# A target elastic constant C11 among crystals of space group P4mm

Using the unnamed code with PBEsol, the workflow calculates the elastic constant C11 of 10 crystals of space group P4mm one by one until it finds a value of 358.6 GPa, within 10.0 GPa.

For each candidate, the volume per atom is known from previous calculations. The values are as follows.

| candidate | volume per atom (Å³) |
|---|---|
| AlNiRuMo | 13.06 |
| Th2SbIO2 | 21.42 |
| VIrRuGe | 13.56 |
| Na2Ag2TeSe | 23.00 |
| TaAlCoPt | 13.67 |
| TaAlCoIr | 13.52 |
| TiTaNb2N4 | 10.23 |
| NbAlCoRh | 13.36 |
| ZrTaNbRu3 | 15.98 |
| TiAlAg2 | 16.14 |

The choice is guided by earlier results for crystals of space group P4mm, where the elastic constant C11 is mostly lower when the volume per atom is larger. The search starts with Na2Ag2TeSe, and the calculation gives 67.8 GPa. Since the result lies below the target, a crystal with a smaller volume per atom is taken next: ZrTaNbRu3, at 15.98 Å³, which gives 362.9 GPa. This crystal satisfies the target within the tolerance, which ends the search after two runs.